Which of the crystals that contain tin has the mean nearest-neighbour distance we want?

Our task is to find, among 12 crystals that contain tin, a crystal whose mean nearest-neighbour distance is 2.6798 Å, within 0.0400 Å. We use MACE-MPA-0 in MACE and calculate one candidate after another.

For every candidate, the mean atomic mass is known in advance:

| candidate | mean atomic mass (u) |
|---|---|
| HfZn4SnO8 (P2/m) | 49 |
| HfTiSnPbO6 (F-43m) | 65 |
| CuAgAuSn (F-43m) | 122 |
| Ba2RuSnO6 (P4/mmm) | 59 |
| SnPSe3 (P2_1/c) | 77 |
| Ge4SnTe5 (I4/mmm) | 105 |
| Mg2GeSnO6 (R3) | 34 |
| CaTi2SnO6 (P4/mmm) | 35 |
| Ni6SiGeSn (P-6) | 64 |
| HfSi2Ge4SnO16 (Cm) | 37 |
| Cu7Ag2Sn3 (P3m1) | 85 |
| Mg2SnO4 (spinel) | 33 |

To choose well, we use what earlier results show for crystals that contain tin, namely that a higher mean atomic mass mostly comes with a larger mean nearest-neighbour distance.

1. The first candidate is SnPSe3, which gives 2.3565 Å.
2. Since the result is too low, the next candidate should have a higher mean atomic mass. We take Ge4SnTe5 (105 u) and get 2.9868 Å.
3. If we draw a straight line through the last two results, the target falls at a mean atomic mass of about 91 u. The closest remaining candidate is Cu7Ag2Sn3 (85 u), which gives 2.6544 Å.

We have found our crystal, so the search is finished.